### Screening crystals of space group I-42m that contain sulfur for a target band gap

Which of 14 crystals of space group I-42m that contain sulfur has a band gap of 0.8 eV, within 0.1 eV? The band gap is calculated with LDA in VASP, one candidate at a time.

The table below lists the volume per atom of every candidate, taken from earlier calculations.

```
candidate  volume per atom (Å³)
Li3PS4                     18.3
NaAg2SbS4                  23.7
NaAg2AsS4                  22.1
GaIn3S4                    22.3
ZrZnCu2S4                  18.9
ZnCu2SiS4                  17.1
TiCu4S4                    16.2
NaAg2PS4                   20.9
NaNbAg2S4                  22.8
Zn2GeS4                    19.9
Zn2AlAgS4                  19.4
SrLi2GeS4                  19.7
ZnCu2PbS4                  19.6
NaAg2BiS4                  24.5
```

For crystals of space group I-42m that contain sulfur, earlier results show that volume per atom and band gap mostly move in opposite directions: a larger volume per atom usually means a smaller band gap. The choice follows from this. The search starts with Zn2GeS4, which gives 2.3 eV. The value exceeds the target, which points to a crystal with a larger volume per atom. NaAg2BiS4 has 24.5 Å³, and its calculation gives 0.0 eV. From a straight line through the two latest results, we expect the target near a volume per atom of 22.9 Å³. The nearest remaining candidate is NaNbAg2S4, with 22.8 Å³, which gives 0.7 eV. Since this result lies within the tolerance, this crystal is the one sought.